A screen of crystals of space group R3m that contain selenium by density

The target is a density of 6.11 g/cm³, within 0.10 g/cm³. There are 15 crystals of space group R3m that contain selenium to choose from. Candidates are calculated one by one, using PBE+D3(BJ) in VASP. The table below shows the known mean atomic mass of each candidate.

| candidate | mean atomic mass (u) |
|---|---|
| GeSbAsSe4 | 84 |
| Mg2SeS | 40 |
| Sc2Sb2Te5Se | 105 |
| Nb2SeS3 | 60 |
| LiBSe2 | 44 |
| HfSeS | 97 |
| Mo2SeS3 | 61 |
| Rb3KSe2Br6Cl6 | 64 |
| Bi2Sb2Se3S3 | 99 |
| Sn4TeSeS6 | 73 |
| ReMoSe2S2 | 84 |
| AlBiTeSe2 | 104 |
| Bi2Sb2Te5Se | 138 |
| BiSb3Se6 | 105 |
| GaSbTe2Se | 105 |

Earlier results for crystals of space group R3m that contain selenium show a trend. Those with a higher mean atomic mass mostly have a higher density. This guides the choice.

1. The search begins with Mo2SeS3. The density is 5.73 g/cm³.
2. Too low. The next candidate needs a higher mean atomic mass. That is Rb3KSe2Br6Cl6, at 64 u. Its result is 3.51 g/cm³.
3. Against the rule of thumb, Rb3KSe2Br6Cl6 moved the result away from the target. The mean atomic mass is not the only factor. The search continues. Since the value falls short of the target, Sc2Sb2Te5Se was taken next because of its higher mean atomic mass of 105 u. The result is 6.05 g/cm³.

This crystal meets the target of 6.11 g/cm³. The search is complete.